The task was to set the biaxial strain in the (010) plane so that Cd4PbSe5 (Imm2) had a band gap of 1.75 eV, within 0.01 eV. Calculations with HSE06@PBE in GPAW 26.7.0 answered it. The crystal structures had been relaxed with PBE before these calculations. The available settings were -0.75, 0, +0.75 and +1.5 %. No others could be used.

The first run was at 0 %. It gave 1.70 eV.

This was too low. With one run only, the direction was unknown. A run at -0.75 % gave 1.75 eV. The run at -0.75 % gave 1.75 eV and met the target. We stopped after two runs.